**Target density for Ta5NbN6 (P-6): search over strain along [11-20] under uniaxial stress**

Task: find the strain along [11-20] under uniaxial stress at which the density of Ta5NbN6 (P-6) reaches 13.224 g/cm³, within 0.010 g/cm³. Each run calculates the density with PET-OMAD-S in UPET 0.3.1. Calculations can be run at -2.4, -1.2, 0, +1.2 and +2.4 % and at no other settings.

At 0 %, the first calculation gives 13.295 g/cm³. The current value is too high. Since stretching a crystal usually lowers its density, the next run uses +2.4 %, which gives 13.142 g/cm³. The last two runs give a linear estimate of about +1.1 %, so the next run is at +1.2 %, the nearest available setting. It gives 13.220 g/cm³. This meets the target 13.224 g/cm³ within the tolerance. The search ends here, after three runs.